The question is at which biaxial strain in the (001) plane the in-plane stress of MnFeCo2 (Imm2) reaches −4.73 GPa, within 0.80 GPa. I answered it with MEAM calculations in LAMMPS 22 Jul 2025. Runs are only possible at -2.4, -1.2, +1.2 and +2.4 %, so I'll stick to those.

My first run was at +1.2 %, which gives 3.88 GPa.

The result so far is too high, and more stretching needs more tensile stress. That points to −1.2 %, and the run there gave −4.50 GPa. That is within the tolerance, so I stopped there.